Pressure as a control on the density of Ta2NbN3 (P-62m)

We ask at which pressure the density of Ta2NbN3 (P-62m) reaches 12.350 g/cm³, within 0.010 g/cm³, and answer this with calculations using PBEsol in Quantum ESPRESSO. We restrict the runs to 0, 2, 4 and 8 GPa, and no intermediate settings are computed.

At 0 GPa, the first calculation yields 12.271 g/cm³.

The value so far is too low. Since pressure raises the density, the search moves to 4 GPa, which gives 12.419 g/cm³.

A linear estimate places the target at about 2.1 GPa. Taking the nearest available setting, 2 GPa, we obtain 12.346 g/cm³.

The value now falls within the tolerance, which ends the search after three runs.